Biaxial strain in the (001) plane as a handle on the density of Hf4P4C (I4/mmm)

I looked for the biaxial strain in the (001) plane that brings the density of Hf4P4C (I4/mmm) to 6.672 g/cm³, within 0.010 g/cm³, using PBE in VASP. For reference, the setup only allows runs at -3.6, -2.4, -1.2 and 0 %.

I started at 0 % and got 6.605 g/cm³. As the value is too low and stretching a crystal usually lowers its density, the search shifts to −1.2 %. That run gave 6.670 g/cm³. This one is inside the tolerance, which ends the search.